Finding the pressure at which SiGe2C (P3m1) reaches a given density

The target is a density of 4.736 g/cm³ for SiGe2C (P3m1), within 0.006 g/cm³, and the setting to find is the pressure. The runs used rev-vdW-DF2 in VASP 6.6.1. Runs are possible only at 0, 0.5, 1 and 1.5 GPa.

The first setting is 0 GPa. The result is 4.655 g/cm³. The value so far is too low. Since pressure raises the density, the next run was 0.5 GPa, which gave 4.697 g/cm³.

Drawing a straight line through the last two results puts the target near 0.96 GPa. I ran the nearest setting, 1 GPa, and got 4.736 g/cm³. This meets the target of 4.736 g/cm³ within the tolerance, and the search stops after three runs.